Task: find the biaxial strain in the (001) plane that brings the volume per atom of ZrSiO4 (I-4m2) to 11.53 Å³ (tolerance 0.02 Å³). Method: PBE, program: VASP 6.6.1. The calculations are restricted to the settings -3.6, -2.4, -1.2 and 0 %.

A first calculation at -3.6 % returns 11.25 Å³.

The current result is too low. It is known that stretching a crystal usually gives it more volume. The search therefore moves to -2.4 %, which yields 11.39 Å³.

Fitting a straight line to the last two runs gives roughly -1.2 %. The closest setting is -1.2 %, where the value is 11.54 Å³.

The deviation from the target 11.53 Å³ is within the tolerance. The search ends here.

The complete sequence of runs is given in the following table.

```
strain (%)  volume per atom (Å³)
-3.6                       11.25
-2.4                       11.39
-1.2                       11.54
```